Among 12 crystals of space group Pmm2 that contain oxygen, an effective electron mass of 1.02 mₑ, within 0.03 mₑ, is sought. Each candidate is calculated in turn with PBE in Quantum ESPRESSO 7.5. Values of the band gap, taken from earlier calculations, are listed for all candidates.

```
candidate	band gap (eV)
LaTaPb2O6	1.98
LiHf2AlO6	2.29
Ba2Hf4SnPbO12	3.27
TiGe2SnO6	1.75
KScHf2O6	2.91
LaNbPb2O6	2.00
CsInSO	0.30
NaAgGeO3	0.46
Ba2SrTi3O9	1.85
BaZr2SnO6	2.93
BaSrZrTiO6	2.46
ZrTiGe2O6	1.72
```

Within crystals of space group Pmm2 that contain oxygen, earlier results show band gap and effective electron mass mostly rising together, a larger band gap with a larger effective electron mass. This guides the search. The first candidate is BaZr2SnO6, with an effective electron mass of 0.80 mₑ. The value falls short of the target, so the next candidate has a larger band gap. Ba2Hf4SnPbO12, at 3.27 eV, gives 1.03 mₑ. This is within the tolerance, and the search stops at this crystal after two runs.